## The mean nearest-neighbour distance of HfSn3O8 (P2) as a function of pressure: work so far

The question for HfSn3O8 (P2) is at which pressure its mean nearest-neighbour distance reaches 2.016 Å, within 0.002 Å. We answer it with r2SCAN calculations in VASP. The setup allows runs at 0, 3, 6 and 12 GPa only, and nothing in between.

At 0 GPa, the starting point, the result is 2.035 Å. Our current value was too high. Physics helps here: pressure usually brings the atoms closer together. That fixes the side of the next setting, 6 GPa, and the run there gave 2.015 Å. That meets the target of 2.016 Å within the tolerance, which ends the search after two runs.